## Finding the share of Cl replaced by Br that gives LiCl (rock salt) a target mean nearest-neighbour distance

The aim is to find the share of Cl replaced by Br that brings the mean nearest-neighbour distance of LiCl (rock salt) to 2.677 Å, within 0.009 Å. Each run is a PBE calculation in CP2K. For reference, the available settings are 0, 25, 50, 75 and 100 %, and no others.

At 75 %, the first calculation yields 2.724 Å.

Since the result is too high and the direction is not yet known, the next run is at 100 %. It yields 2.765 Å.

The last two points define a straight line that meets the target at about 46 %. At 50 %, the closest available setting, the value is 2.675 Å.

The result meets the target within the tolerance, which ends the search after three runs.